We search 12 crystals that contain boron for one with a volume per atom of 8.3 Å³ to within 0.5 Å³, computing each candidate in turn with PBEsol in VASP.

For all candidates, the mean atomic mass is available beforehand:

| candidate | structure | mean atomic mass (u) |
|---|---|---|
| AlGaIn2BSb5 | C2 | 94.60 |
| In4B2Sb2AsP3 | Cm | 74.36 |
| AlBP2 | P1 | 24.93 |
| LaBO3 | Pnma | 39.54 |
| AuBS2 | P3m1 | 67.97 |
| MgB2H8 | P4_2nm | 4.91 |
| HfTiBC | Pc | 62.29 |
| In4B2As3P3 | Cm | 66.55 |
| CuAgB2H8 | P3m1 | 16.76 |
| AlB4As4N | R3m | 38.39 |
| Cr8BC3 | P422 | 38.57 |
| Fe2CoPdB2 | Cm | 49.78 |

Earlier results for crystals that contain boron show that a higher mean atomic mass mostly goes with a larger volume per atom, which guides the choice of candidates.

1. The first candidate is AuBS2, with a volume per atom of 15.7 Å³.
2. To lower the result, the search moves to a lower mean atomic mass with AlB4As4N (38.39 u), which gives 13.2 Å³.
3. Since the value lies above the target, we choose CuAgB2H8, a crystal with a lower mean atomic mass (16.76 u). It returns 8.9 Å³.
4. From a straight line through the latest two points, the target corresponds to a mean atomic mass of about 13.74 u. We calculate MgB2H8 (4.91 u), the closest match, and obtain 8.3 Å³.

This crystal meets the target of 8.3 Å³ within the tolerance, so the search stops here.